Adjusting the minimum direct gap of CsCu3S2 (P-3m1) by strain along [1-100] under uniaxial stress

At which strain along [1-100] under uniaxial stress does CsCu3S2 (P-3m1) have a minimum direct gap of 1.927 eV, within 0.010 eV? Calculations with r2SCAN+D3(BJ) in GPAW provide the answer. The crystal structures used here had been relaxed beforehand with PBE. The calculations can only be run at the following settings: -4.5, -3, -1.5 and 0 %.

A first calculation at 0 % yields 2.065 eV.

Since the first run, made at the end of the range, gave a value that was too high, every setting that could lower it lies on the same side. We take -3 % next and find 1.932 eV.

This agrees with the target within the tolerance, which concludes the search.